**Reaching a wanted minimum direct gap in ZrO2 (fluorite): a scan of the pressure**

The aim is to find the pressure at which the minimum direct gap of ZrO2 (fluorite) reaches 5.51 eV, within 0.01 eV. Calculations with G0W0@LDA in ABINIT are used to answer this. All structures used here had first been relaxed with PBEsol. The choice is limited to 0, 3, 6, 9 and 12 GPa, because runs were possible only at these settings.

We start at 0 GPa, which gives 5.36 eV.

With the first run at the limit of the range and its value too low, only the settings on the far side were left to try. 3 GPa came next and gave 5.42 eV.

Going in the same direction, the next run is at 9 GPa, since the last step was not large enough. The result is 5.51 eV.

This meets the target within the tolerance, which ended the search.